Finding a crystal with a chosen effective hole mass among crystals that contain aluminium

This section searches 13 crystals that contain aluminium for an effective hole mass of 0.9 mₑ, with a tolerance of 0.1 mₑ. The effective hole mass is calculated for each candidate in turn, with r2SCAN in GPAW. The geometries come from an earlier relaxation with PBEsol.

The candidates and their minimum direct gap, as found in earlier calculations, are as follows.

```
candidate,structure,minimum direct gap (eV)
AlGa2N3,R3,3.2
Al2Se3,Cc,2.5
Al3GaSb4,I-42m,1.4
Al7SbAs2P4,Cm,1.0
AlGaSe3,Pmn2_1,1.1
Al2GaBN4,Pm,4.3
TaAlO4,I-4m2,3.0
AlGa5As2P4,Cm,1.8
AlN,wurtzite,4.9
AlGa2Sb3,P3m1,0.7
Na2LiAlH6,Fm-3m,3.5
AlBN2,P3m1,5.6
AlGa2P3,I-4m2,2.1
```

For crystals that contain aluminium, earlier results suggest that the effective hole mass is mostly larger where the minimum direct gap is larger. The choice of candidates follows this trend.

Starting with Al3GaSb4, the effective hole mass comes out at 0.2 mₑ. Too low, so AlGa2N3 is tried next, with a larger minimum direct gap of 3.2 eV. Its result is 0.5 mₑ. By a linear estimate from the last two results, the target lies near a minimum direct gap of 5.6 eV. The closest remaining candidate is AlBN2 (5.6 eV), which gives 0.8 mₑ. Since the value is within the tolerance, this crystal is the answer, and no further crystals need to be checked.